We search 14 crystals that contain aluminium for a formation energy of −1.192 eV/atom, within 0.050 eV/atom, calculating one candidate at a time with PET-MAD-S 1.6 in UPET 0.3.1.

The following table gives each candidate with its volume per atom, taken from earlier calculations.

| candidate | structure | volume per atom (Å³) |
|---|---|---|
| Al3AsP2 | I-4m2 | 21.3 |
| Zr10AlGaSn6 | P-31m | 21.5 |
| Sc3AlIn3N7 | Cm | 11.4 |
| ScAlGa2N4 | Pm | 11.9 |
| AlGaAu6F12 | R-3m | 14.0 |
| Mg6AlB3S12 | Pm | 19.0 |
| Sc2AlGaN4 | P4/mmm | 10.2 |
| Al5InP6 | Pmm2 | 21.3 |
| Al2GaBiAs2 | I-4m2 | 25.8 |
| AlIn5As6 | P-4m2 | 27.4 |
| YAl3N4 | Pm | 12.2 |
| Al4Sb3P | Pmm2 | 27.0 |
| AlIn2SbN2 | I-4m2 | 18.3 |
| Al2CuAgTe4 | Ama2 | 29.3 |

For crystals that contain aluminium, earlier results indicate that the formation energy is mostly higher where the volume per atom is larger. The choice of candidates follows this.

For the first candidate, Al2CuAgTe4, the formation energy comes out as −0.376 eV/atom. This lies above the target. With its smaller volume per atom of 18.3 Å³, AlIn2SbN2 is calculated next and gives −0.344 eV/atom. Against the rule of thumb, the value for AlIn2SbN2 departs from the target. The volume per atom is therefore only a partial guide, and the search continues. Being above the target, this calls for a smaller volume per atom. Sc2AlGaN4, at 10.2 Å³, gives −1.411 eV/atom. Joining the last two results by a straight line gives about 11.9 Å³ as the volume per atom for the target. ScAlGa2N4, with 11.9 Å³, is nearest among those left and gives −1.175 eV/atom. This crystal meets the target of −1.192 eV/atom within the tolerance, and the search stops.